# Which biaxial strain in the (001) plane gives NiGe2 (Cmce) the wanted in-plane stress

The in-plane stress of NiGe2 (Cmce) was to be brought to -2.4 GPa, within 0.5 GPa, by choosing the biaxial strain in the (001) plane. Each run used r2SCAN in VASP 6.6.1. Runs were possible only at -2, -1, +1 and +2 %.

A first calculation at +1 % returned 2.4 GPa. It is known that more stretching needs more tensile stress. Because the current value was too high, -1 % was chosen next. It gave -2.4 GPa. This was close enough to -2.4 GPa to end the search. In total it took two runs.